One candidate at a time, the mean nearest-neighbour distance of 15 crystals of four elements is calculated with PBE in VASP until one comes to 2.04 Å within 0.03 Å. Each candidate's mean atomic mass is known in advance:

| candidate | mean atomic mass (u) |
|---|---|
| BiSbP2O10 (P-1) | 39.5 |
| MgZnSn2O6 (Pmc2_1) | 42.3 |
| Si7Ge2Sn3C2 (Cm) | 51.6 |
| YTaPb2S6 (C2/m) | 87.7 |
| AlGaAsN (P3m1) | 46.4 |
| Ge4Te2SeS (Pmm2) | 82.1 |
| AlGa3Bi2P2 (Amm2) | 89.5 |
| MgZn5Hg2Te8 (P3m1) | 110.8 |
| PtRuSiGe (Pmn2_1) | 99.2 |
| AlGaCuO4 (R3m) | 32.0 |
| Zn2Cd3Hg3Se8 (Cmm2) | 106.3 |
| La2MnFeO6 (P4/mmm) | 48.5 |
| GaCuBSe4 (I-4) | 65.7 |
| YZrFe2Co2 (Imm2) | 68.3 |
| AlGaBiAs (Pmm2) | 95.2 |

Among crystals of four elements, a higher mean atomic mass has mostly gone with a larger mean nearest-neighbour distance in earlier results. The choice follows this.

First comes AlGa3Bi2P2. Its mean nearest-neighbour distance is 2.52 Å. Above target. Next is Si7Ge2Sn3C2, whose mean atomic mass is lower, at 51.6 u. It returns 2.19 Å. A straight line through the last two results puts the target at a mean atomic mass of about 34.4 u. Of those left, AlGaCuO4 comes nearest (32.0 u) and gives 1.92 Å. Drawing a straight line through the last two points gives a mean atomic mass of roughly 40.7 u. Nearest among the rest is BiSbP2O10 (39.5 u), yielding 1.67 Å. BiSbP2O10 runs against the expected trend and moves away from the target. Other factors besides the mean atomic mass play a part. The search continues. As the value is below the target, AlGaAsN is chosen next for its higher mean atomic mass of 46.4 u. It yields 2.10 Å. The last result is too high, so a crystal with a lower mean atomic mass comes next: MgZnSn2O6, at 42.3 u. It gives 2.05 Å. This crystal is the one sought, and the search ends.